Using PET-OMAD-S in UPET, we search for the pressure that gives BaF2 (fluorite) a change in volume per atom of −3.6 %, within a tolerance of 0.4 %. Only the settings 2.5, 5, 7.5 and 10 GPa can actually be computed here.

We start at 7.5 GPa and get −9.4 %. This lies below the target. To see which way the value moves, we run at 5 GPa as well and get −7.0 %. The last two runs, joined by a straight line, point to roughly 1.5 GPa. We take 2.5 GPa, the nearest option, which gives −3.7 %. This lands close enough to −3.6 %, and we stop.